Calculations with WC in GPAW are used to find which of 12 crystals of space group Pm-3m reaches a mean nearest-neighbour distance of 2.953 Å, within 0.040 Å. We go through the candidates one by one. The mean atomic mass is already known for every candidate. It is listed below.

| candidate | mean atomic mass (u) |
|---|---|
| GaCd3N | 84.19 |
| Rb3BrO | 70.46 |
| AlCo3C | 43.16 |
| Lu3InN | 130.75 |
| Sc3InN | 52.74 |
| LaGa6 | 79.61 |
| Sb | 121.76 |
| Mg8SiGe3 | 36.70 |
| Bi | 208.98 |
| ZnCo3C | 50.84 |
| Pb4SeS3 | 125.49 |
| Ca3PbO | 68.69 |

A trend from earlier results guides the choice. Among crystals of space group Pm-3m, those whose mean atomic mass is higher mostly have a mean nearest-neighbour distance that is larger. The search opens with Sc3InN, whose mean nearest-neighbour distance turns out to be 2.390 Å. The result falls short of the target. So we look for a higher mean atomic mass and take Pb4SeS3, with 125.49 u. Its result is 2.977 Å. We are now within the tolerance, so this is the crystal the search was meant to find.